This search looks for a density of 2.18 g/cm³, within 0.30 g/cm³, among 8 crystals that contain lithium. Each candidate is calculated in turn with PET-OMat-S in UPET 0.3.1. The following table gives the known mean atomic mass for all candidates.

```
candidate  structure  mean atomic mass (u)
Li3AgSe2        Cmme                  47.8
LiPd3Pt6          Pm                 149.7
NaLiTaO2        P3m1                  48.6
K2LiScCl6      Fm-3m                  34.3
Rb2Li2SeS       Pmm2                  49.3
Li3Ag2        P4/mmm                  47.3
LiIn2Ir      Heusler                 107.2
Li5Cd2          R-3m                  37.1
```

Among crystals that contain lithium, those with a higher mean atomic mass mostly have a higher density, according to earlier results. The search uses this trend.

The search begins with Li3AgSe2. Its density is 2.99 g/cm³.

The value lies above the target, so we move to a lower mean atomic mass. Li5Cd2 has 37.1 u and gives 3.36 g/cm³.

Li5Cd2 does not follow the trend. Its result moves away from the target, so the mean atomic mass is not the sole guide. The search goes on. Since the value is above the target, we try K2LiScCl6, with a lower mean atomic mass of 34.3 u. This gives 2.20 g/cm³.

With this result inside the tolerance, the search identifies this crystal and stops.